This search looks for the biaxial strain in the (001) plane that brings the density of MnPS3 (C2/m) to 3.088 g/cm³, to within 0.007 g/cm³, using rev-vdW-DF2 calculations in VASP. Only the settings -1, 0, +1 and +2 % are supported for runs.

At +1 %, the first run yields 2.987 g/cm³. The result is too low, and because stretching a crystal usually lowers its density, the search moves to 0 %. This run gives 3.035 g/cm³. Drawing a straight line through the last two results puts the target near -1.1 %. The next run uses -1 % and gives 3.084 g/cm³. With this result inside the tolerance, the workflow finishes after three runs.